A hunt through crystals of space group Cmcm for a given density

The search covers 10 crystals of space group Cmcm. The goal is a density of 8.567 g/cm³, within 0.200 g/cm³. One by one, candidates get a PBE+D3(BJ) calculation in VASP 6.6.1. For each candidate, the table shows its known mean atomic mass.

| candidate | mean atomic mass (u) |
|---|---|
| Ge | 73 |
| HfSi2 | 78 |
| YSi | 58 |
| TiSi2 | 35 |
| TiB | 29 |
| Rb | 85 |
| Hg | 201 |
| BaSi | 83 |
| PbS | 120 |
| PbSe | 143 |

Among crystals of space group Cmcm, a higher mean atomic mass mostly goes with a higher density, according to earlier results. The search uses this to pick the next candidate.

First up is HfSi2, with a density of 8.216 g/cm³. Too low. BaSi has a higher mean atomic mass, namely 83 u, so it comes next. It gives 4.501 g/cm³. This goes the wrong way. BaSi did not follow the trend, which shows that the mean atomic mass alone does not decide. We continue. To bring the value up, we need a higher mean atomic mass. PbSe has 143 u and gives 8.465 g/cm³. So the search has found its crystal. It took three runs.